The target is an elastic constant C11 of 405.13 GPa, within 10.00 GPa, among 12 crystals that contain tantalum. Calculations with PET-MAD-S 1.6 in UPET were done for one candidate at a time.

Values of the formation energy from earlier calculations are available for all the candidates and are listed in the table.

```
candidate,structure,formation energy (eV/atom)
TaAl3,I4/mmm,-0.380
SrTa3C6,R3m,-0.023
HfTa2NbC4,R3m,-0.840
Hf2TaC3,P-3m1,-1.016
TaSi8SnC10,R3m,-0.102
TaNb6C7,R-3m,-0.695
Ta2Nb2MoC5,R-3m,-0.555
TaVN,P3m1,-0.942
Ta7Nb,Im-3m,0.000
TaSi4Ge4C,R3m,0.332
TaNbP2,P4/mmm,-0.549
Ta2W3CN4,I4/mmm,-0.376
```

Previous results indicate that, for crystals that contain tantalum, those with a higher formation energy tend to have a lower elastic constant C11. I used this to select the candidates.

For the first candidate, TaNbP2, the elastic constant C11 is 207.84 GPa.

As this is too low, a crystal with a lower formation energy was needed, and Hf2TaC3, at -1.016 eV/atom, gives 445.47 GPa.

The last two results give a linear estimate of about -0.937 eV/atom for the formation energy. Among those left, TaVN comes nearest at -0.942 eV/atom, and its result is 406.38 GPa.

This is close enough to 405.13 GPa to meet the tolerance, so this crystal is the one that was wanted.